Here we search among 14 crystals of space group R-3m for a crystal with a mean nearest-neighbour distance of 2.2838 Å, give or take 0.0400 Å. Each candidate is calculated separately with PBEsol in Quantum ESPRESSO. Before calculating anything, we collect the known mean atomic mass of every candidate in a table.

```json
[
  {"candidate": "Sc2SeS", "mean atomic mass (u)": 50},
  {"candidate": "Y2Al3N5", "mean atomic mass (u)": 33},
  {"candidate": "RuWN2", "mean atomic mass (u)": 78},
  {"candidate": "B", "mean atomic mass (u)": 11},
  {"candidate": "ScAl2CNO", "mean atomic mass (u)": 23},
  {"candidate": "MnAuS2", "mean atomic mass (u)": 79},
  {"candidate": "ScZn2Al3O8", "mean atomic mass (u)": 27},
  {"candidate": "SrCaTe2", "mean atomic mass (u)": 96},
  {"candidate": "AlNi", "mean atomic mass (u)": 43},
  {"candidate": "Mg2SeS", "mean atomic mass (u)": 40},
  {"candidate": "Ba10Br4N5Cl", "mean atomic mass (u)": 90},
  {"candidate": "W2Mo5", "mean atomic mass (u)": 121},
  {"candidate": "AlP", "mean atomic mass (u)": 29},
  {"candidate": "Li3PdOs3O8", "mean atomic mass (u)": 55}
]
```

Earlier results for crystals of space group R-3m show that those with a higher mean atomic mass mostly have a larger mean nearest-neighbour distance as well, and we can use this to guide our choice.

To get started, we calculate RuWN2 and obtain 2.1405 Å.

This is too low, so we next try a crystal with a higher mean atomic mass: Ba10Br4N5Cl, whose mean atomic mass is 90 u. It gives 2.9277 Å.

From a linear estimate based on the last two results, the target lies at a mean atomic mass of about 80 u. Among those left, MnAuS2 is nearest (79 u) and gives 2.2823 Å.

This crystal therefore meets the target of 2.2838 Å within the tolerance, and the search stops after three runs.